The task is to find the biaxial strain in the (001) plane at which the volume per atom of Ba2ZrHfP4 (P4mm) reaches 27.707 Å³, within 0.070 Å³. This is answered by calculations with PET-OMAD-S in UPET 0.3.1. Calculations can be carried out only at the following settings: -1, 0, +1 and +2 %.

The first run, at -1 %, gives 27.215 Å³. It is known that stretching a crystal usually gives it more volume. As the value so far is too low, the next setting lies on the side this indicates, and the run at 0 % gives 27.575 Å³. The last step went in the right direction but not far enough, so the next run is made further on, at +1 %. It gives 27.924 Å³. The target of 27.707 Å³ lies between the results for 0 % and +1 %, which are neighbouring settings, but neither result is within the tolerance. The closer of the two is 0 %, with 27.575 Å³. A straight line between the two results reaches the target at about +0.4 %.